Finding the share of Ni replaced by Co that gives FeNi3 (Cu3Au type) the wanted density

Our question is this: which share of Ni replaced by Co brings the density of FeNi3 (Cu3Au type) to 8.570 g/cm³, to within 0.005 g/cm³? To find out, we run calculations with EAM in LAMMPS. One practical point before we go on: calculations can be done only at 0, 33.3, 66.7 and 100 %.

Our first run is at 66.7 %. It gives 8.611 g/cm³.

This value is above the target. With only one run, we cannot yet tell which direction helps, so we try 100 % next and get 8.572 g/cm³. We have hit the target of 8.570 g/cm³ closely enough, so no more runs are needed. In total the search took two runs.